### Finding the pressure that gives Sc2Ni2SnTe (R3m) a chosen lattice parameter c

To find the pressure at which Sc2Ni2SnTe (R3m) has a lattice parameter c of 20.76 Å within 0.02 Å, runs at several settings are calculated with PBEsol in GPAW. Calculations are available only at 0, 3, 6 and 9 GPa.

A first run at 0 GPa yields 20.93 Å. The value found up to this point is too high. Pressure usually shortens the lattice parameters, so the search moves to 3 GPa, where the result is 20.75 Å.

The target is reached within the tolerance, and the search finishes here. Between the runs, a value of exactly 20.76 Å would lie at roughly 2.83 GPa.